We search 9 crystals of space group C2 for one with a minimum direct gap of 3.59 eV, within 0.10 eV, and calculate each candidate in turn with PBEsol in GPAW 26.7.0. A relaxation with PBE provides the crystal structures for these calculations. The known mean atomic mass of every candidate appears in the following table.

| candidate | mean atomic mass (u) |
|---|---|
| B3BiO6 | 33.7 |
| Zn2GeP2I2 | 74.2 |
| In2HgAs2Br2 | 105.7 |
| NaYC2O6 | 23.2 |
| PdPtF8 | 45.3 |
| Si2SnO6 | 30.1 |
| Al3As2PO12 | 25.2 |
| SiGe3S8 | 41.9 |
| Ga6AsP5 | 54.0 |

The choice of candidates follows earlier results for crystals of space group C2, in which those with a higher mean atomic mass mostly show a smaller minimum direct gap. Our first calculation, for PdPtF8, yields 0.74 eV. The result is too low. Next comes NaYC2O6, whose mean atomic mass is lower at 23.2 u, and it yields 4.62 eV. Fitting a straight line to the last two results gives about 29.1 u for the mean atomic mass. The closest candidate left is Si2SnO6 (30.1 u), which yields 3.36 eV. A straight line through the last two results puts the target at a mean atomic mass of about 28.8 u. Of the crystals left, Al3As2PO12 comes nearest, with 25.2 u. It gives 4.07 eV. The search ends here without a match. The results so far and the search rule place the wanted crystal at a mean atomic mass between 25.2 u and 30.1 u, but none of the untried candidates falls in that range. The closest result is that of Si2SnO6, at 3.36 eV.